## Finding the biaxial strain in its plane at which ZrTiSnSe6 (single layer) has a given minimum direct gap

We want the minimum direct gap of ZrTiSnSe6 (single layer) to be 0.94 eV, within 0.01 eV. The question is which biaxial strain in its plane gives this. Calculations with r2SCAN in GPAW 26.7.0 answer it. Calculations are available only at -1.2, 0, +1.2 and +2.4 %.

The first setting is 0 %. The value there is 0.79 eV.

This is too low. One run does not show which way to go. So a second run is made at +2.4 %. It gives 0.94 eV.

The target of 0.94 eV is reached within the tolerance. The search ends after two runs.